We look for a crystal among 15 crystals of space group P-3m1 whose density of states near the Fermi level is 0.285 states/eV per atom, to within 0.010 states/eV per atom. Each candidate is calculated in turn, using HSE06 in the unnamed code. All calculations start from structures that r2SCAN had already relaxed.

The table below lists the mean atomic mass of each candidate, which is already known.

```
candidate  mean atomic mass (u)
Al3NiRu2                     57
AuPdSn2                     135
Zr2RuN3                      54
HfW2C3                       97
Zr2WN3                       68
Ti3C2N                       30
Zr2NbN3                      53
Hf3C2N                       96
AuRhSn2                     134
Ti3Al2Mo                     49
In2Au2Pd                    146
Al3NiCu2                     44
CrAg2O2                      60
Pt3Si2                      128
LaAlSi2                      56
```

Earlier results for crystals of space group P-3m1 show that those with a higher mean atomic mass mostly have a higher density of states near the Fermi level. This trend guides the choice of candidates. We start with CrAg2O2. The calculation gives 0.215 states/eV per atom. Too low, so we move to a higher mean atomic mass. The candidate is Hf3C2N, at 96 u. The calculation yields 0.127 states/eV per atom. The result for Hf3C2N runs against the rule. Clearly mean atomic mass is not the only factor. Since the value is too low, In2Au2Pd follows, with its higher mean atomic mass of 146 u. The result is 0.306 states/eV per atom. A straight line through the last two results puts the target at a mean atomic mass of about 140 u. Of the crystals left, AuPdSn2 comes nearest with 135 u, and it gives 0.284 states/eV per atom. This crystal meets the requirement. The search ends after four runs.